Which of 10 crystals that contain molybdenum has a density of 8.059 g/cm³, within 0.200 g/cm³? The density is calculated for one candidate at a time with PBEsol in VASP 6.6.1. For all candidates the mean atomic mass is known in advance.

| candidate | structure | mean atomic mass (u) |
|---|---|---|
| Nb4WMo3 | P4/mmm | 105.4 |
| Ba2NiMoS6 | Fm-3m | 62.2 |
| WMoSi4 | Cmmm | 65.4 |
| NbMo5 | P4/mmm | 95.4 |
| ZrMoO5 | Pm | 38.2 |
| NiPd2MoGe2 | P-4m2 | 85.5 |
| Hf2MoCN2 | P3m1 | 82.2 |
| Rb2LiMoF6 | Fm-3m | 38.8 |
| GaMo3 | Pm-3n | 89.4 |
| CoCu2Mo | P4mm | 70.5 |

Among crystals that contain molybdenum, those with a higher mean atomic mass mostly have a higher density. Earlier results show this. The search uses it.

First comes Ba2NiMoS6, with a density of 5.000 g/cm³. That is too low. The next candidate has a higher mean atomic mass. It is NiPd2MoGe2, at 85.5 u, and it gives 9.735 g/cm³. A straight line through the last two results reaches the target at a mean atomic mass near 77.3 u. The closest candidate still left is Hf2MoCN2 (82.2 u), which gives 12.299 g/cm³. This is a step away from the target, contrary to the rule of thumb. The mean atomic mass of Hf2MoCN2 did not predict it well. The search continues. We are above the target and therefore move to a lower mean atomic mass. For WMoSi4, at 65.4 u, we find 8.139 g/cm³. Its value meets the target of 8.059 g/cm³. This is the crystal that was looked for.